Which of 11 crystals of space group I-4m2 has a density of 6.964 g/cm³, within 0.100 g/cm³? We calculate the density for one candidate at a time with PBE in the unnamed code. For all candidates, the mean atomic mass is available beforehand, as listed below.

```
candidate	mean atomic mass (u)
RbHg2AsSe	128.11
Zn2CdTe3	104.33
GaIn2Sn3	109.25
HfSi2GeO8	36.27
BaCuRuAs2	90.36
LuNbSiGeO8	41.38
SnBi2Te4	149.58
Hf4CN2	107.71
La2Ga5In5Pt	107.36
ZrSi4Ge5	56.67
Si4Ge5Pb	68.27
```

The choice follows a trend in earlier results for crystals of space group I-4m2: where the mean atomic mass is higher, the density is mostly higher as well. We start with LuNbSiGeO8, which gives 5.933 g/cm³. Too low, so we turn to ZrSi4Ge5, whose mean atomic mass of 56.67 u is higher. It gives 4.030 g/cm³. For ZrSi4Ge5, the rule of thumb fails: the result moves away from the target. The mean atomic mass is therefore only a rough guide, and we keep searching. Since the value is too low, the next choice is Zn2CdTe3, with a higher mean atomic mass of 104.33 u. The calculation returns 5.473 g/cm³. To bring the result up toward the target, we choose a higher mean atomic mass: RbHg2AsSe with 128.11 u, giving 5.967 g/cm³. Since the value is too low, the next choice is SnBi2Te4, with a higher mean atomic mass of 149.58 u. The calculation returns 6.878 g/cm³. This crystal matches the target of 6.964 g/cm³, so no further candidate is needed.